The target is a formation energy of -1.844 eV/atom ± 0.010 eV/atom for ZrHfCl6 (P-31m). The share of Cl replaced by Br is varied, and each setting is evaluated with rev-vdW-DF2 in VASP 6.6.1. The runs are restricted to the settings 0, 16.7, 66.7 and 83.3 %.

At 83.3 %, the first calculation yielded -1.669 eV/atom.
The first run was made at the extreme end of the available settings, and its result was too high. Only settings on one side therefore remain, and 16.7 % was taken next. It gave -1.850 eV/atom.
With this result inside the tolerance, the search was concluded after two runs.
Interpolation between the runs indicates that exactly -1.844 eV/atom would be reached at about 18.9 %.